Problem: which of the 13 films that contain aluminium has a minimum direct gap of 1.34 eV, to within 0.05 eV? The minimum direct gap is calculated with PBEsol in GPAW, one candidate at a time. Earlier calculations give the mean nearest-neighbour distance of each candidate, listed below.

| candidate | crystal structure | film | mean nearest-neighbour distance (Å) |
|---|---|---|---|
| AlBBiAs(11-20) | R3m | 3.9 Å | 2.18 |
| YAlN2(11-20) | R-3m | 6.4 Å | 1.97 |
| AlBN2(11-20) | P3m1 | 12.8 Å | 1.58 |
| Al2Ga3As5(010) | Cm | 4.0 Å | 2.41 |
| Al2InSbAs2(010) | Imm2 | 8.5 Å | 2.53 |
| AlIn2P3(100) | I-4m2 | 6.1 Å | 2.45 |
| AlInP2(100) | P-4m2 | 10.0 Å | 2.42 |
| AlGa2As3(010) | Cm | 12.1 Å | 2.45 |
| AlIn2As3(100) | Imm2 | 8.4 Å | 2.51 |
| AlGa3In2As6(10-10) | P31m | 18.4 Å | 2.48 |
| Al2GaAs3(010) | Imm2 | 6.0 Å | 2.45 |
| Al2O3(010) | Pbcn | 7.2 Å | 1.84 |
| Al5InN6(010) | C2/m | 8.9 Å | 1.96 |

In earlier results for films that contain aluminium, the mean nearest-neighbour distance and minimum direct gap mostly move in opposite directions, a larger mean nearest-neighbour distance going with a smaller minimum direct gap. This shapes the choice. Candidate 1 is AlBBiAs(11-20), with a minimum direct gap of 1.25 eV. The result is too low, so a crystal with a smaller mean nearest-neighbour distance comes next: YAlN2(11-20), with a mean nearest-neighbour distance of 1.97 Å. It gives 1.35 eV. We have found the crystal matching 1.34 eV, after two runs.